**Steering the uniaxial stress of TaNbP2 (Imm2) with the strain along [100] under uniaxial stress**

At what strain along [100] under uniaxial stress does the uniaxial stress of TaNbP2 (Imm2) reach −2.67 GPa, within 0.20 GPa? Calculations with PBEsol in the unnamed plane-wave code answer the question. Runs were possible at a fixed set of values, namely -1, -0.5, +0.5 and +1 %.

At +1 %, the first calculation yields 2.21 GPa. The result is too high. Basic physics says that more stretching needs more tensile stress. This makes −0.5 % the sensible next setting. It returns −1.34 GPa. A linear estimate from the last two runs puts the target near −1.06 %. We run at −1 %, the nearest setting. The result is −2.60 GPa. The value falls within the tolerance. With three runs, the search is complete.